# Finding a chosen maximum zone-centre phonon frequency without LO shift among crystals of three elements

The target is a maximum zone-centre phonon frequency without LO shift of 624 cm⁻¹, within 20 cm⁻¹. There are 11 crystals of three elements to choose from. Candidates are calculated one by one, using PET-OMAD-S in UPET 0.3.1.

The bulk modulus of every candidate is known from earlier calculations. Here they are.

```
candidate  structure  bulk modulus (GPa)
Hf3Ga2Cu4      P-62m              130.91
TaMo3C4         Cmmm              323.61
Ga2PN            R3m              108.43
WMo3N4         P-3m1              351.85
MgZn2Te3       I-4m2               43.35
Ti10SiGe5       Amm2              129.98
Sr6SnO8        Fm-3m               89.11
ScGaN2          R-3m              219.25
YTaSe4          P2/c               64.60
Cu2AgSn2        C2/m               80.96
Si6SnC3           Cm              124.56
```

Among crystals of three elements, a higher bulk modulus mostly goes with a higher maximum zone-centre phonon frequency without LO shift. Earlier results show this. We use it to pick the next candidate.

The first candidate is Ga2PN. Its maximum zone-centre phonon frequency without LO shift comes out at 561 cm⁻¹. The value falls short. So the search moves to a higher bulk modulus. Next is Hf3Ga2Cu4, with 130.91 GPa. It yields 233 cm⁻¹. This step went the wrong way. Hf3Ga2Cu4 was chosen for its bulk modulus, but the result moved away. The bulk modulus alone does not decide. The search continues. To bring the value up, TaMo3C4 is chosen for its higher bulk modulus (323.61 GPa). Result: 709 cm⁻¹. The value is too high. The next crystal, ScGaN2, has a lower bulk modulus: 219.25 GPa. It gives 627 cm⁻¹. This is the crystal we were looking for.